Here the goal is a density of 5.181 g/cm³ for BeTe (zinc blende), to within 0.007 g/cm³, by adjusting the strain along [110] under uniaxial stress. I did the calculations with PBEsol in Quantum ESPRESSO 7.5. I can only run the calculations at -2.4, -1.2, 0, +1.2 and +2.4 %, so the answer has to come from one of those settings.

I started at 0 % and got 5.147 g/cm³.

At this point the value is too low. Since stretching a crystal usually lowers its density, I moved to −1.2 %, which gave 5.184 g/cm³.

Since this is within the tolerance, I ended the search here.